### The density of Re3B (Cmcm) as a function of pressure, with a search for a target value

Using PET-OMat-S in UPET 0.3.1, I searched for the pressure that gives Re3B (Cmcm) a density of 18.944 g/cm³, within 0.020 g/cm³. I could only run the calculations at 0, 3, 6 and 9 GPa.

The run at 0 GPa comes first and gives 18.781 g/cm³.

The last result was too low. Since pressure raises the density, the target lies toward 3 GPa, and that run gave 18.940 g/cm³. This is within the tolerance, so I stopped after two runs.